Which strain along [100] under uniaxial stress brings the density of In2PbP2 (Cmcm) to its target value

At what strain along [100] under uniaxial stress does the density of In2PbP2 (Cmcm) come to 6.771 g/cm³, within 0.007 g/cm³? To answer this, we ran calculations with PBEsol in Quantum ESPRESSO at a sequence of settings. Only the settings -1.6, -0.8, 0, +0.8 and +1.6 % were available for runs, and no values between them have been computed.

We began at 0 % and obtained 6.830 g/cm³. The value obtained so far was too high, and since stretching a crystal usually lowers its density, the search moved to +1.6 %, which gave 6.758 g/cm³.

The runs at 0 % and +1.6 % enclose the target, and a run at +0.8 %, between the two, gave 6.793 g/cm³. The settings +0.8 % and +1.6 % are neighbours, and the target of 6.771 g/cm³ lies between their results, yet both miss it by more than the tolerance allows. The closest result came from +1.6 %, at 6.758 g/cm³, and a linear interpolation suggests the target would be reached at about +1.30 %.